Calculations with PET-OMAD-S in UPET were used to establish the pressure at which Ta6CN5 (P2/m) attained a mean nearest-neighbour distance of 2.161 Å, with a tolerance of 0.001 Å. The grid of settings comprised 0, 1.5, 3 and 6 GPa only.

At 0 GPa, the initial calculation yielded 2.168 Å. Because pressure usually brings the atoms closer together, and the result up to that point was too high, 3 GPa was chosen next. It gave 2.162 Å. This agreed with the target of 2.161 Å within the tolerance, and no more runs were needed after two runs.